Among 12 crystals that contain gallium, a crystal with a bulk modulus of 47 GPa, within 5 GPa, was sought. The bulk modulus was calculated for one candidate at a time with PET-MAD-S 1.6 in UPET.

Values of the volume per atom from earlier calculations are collected below for all candidates.

\begin{tabular}{lr}
\hline
candidate & volume per atom (Å³) \\
\hline
Al3Ga2Sb2As3 (R3m) & 25.33 \\
Cs2LiGaH4F2 (C2/m) & 16.72 \\
GaInB2Sb2P2 (P3m1) & 20.43 \\
Ga5AsN4 (I-4m2) & 13.18 \\
Ga2BP3 (Cmc2\_1) & 16.90 \\
AlGaW2B2 (Amm2) & 11.46 \\
Mg3GaC (Pm-3m) & 16.68 \\
YGaN2 (P4/mmm) & 12.55 \\
AlGa4Sb5 (Imm2) & 29.04 \\
Ga5InAs2N4 (P3m1) & 15.54 \\
GaCuAsBr (I2\_12\_12\_1) & 23.63 \\
ScAl2GaN4 (P-42m) & 11.64 \\
\hline
\end{tabular}

Among crystals that contain gallium, a larger volume per atom has mostly gone with a lower bulk modulus in earlier results, and the selection was made accordingly. Starting with ScAl2GaN4, the bulk modulus comes out as 181 GPa. This is above the target, so a crystal with a larger volume per atom was chosen next: GaCuAsBr, whose volume per atom is 23.63 Å³. It gives 45 GPa. With this result within the tolerance, the search is complete. It required two runs.